Goal: find the strain along [0001] under uniaxial stress at which the volume per atom of WMo3N4 (P-3m1) reaches 9.80 Å³, within 0.01 Å³. Calculations with PBEsol in VASP are used to answer this. Available settings for the runs: -2.25, -1.5, -0.75 and 0 %, and no others.

At 0 %, the first calculation returns 9.87 Å³.

With the value too high and the fact that stretching a crystal usually gives it more volume, -1.5 % is the next setting to run. It yields 9.80 Å³.

That is within tolerance, so the search stops here.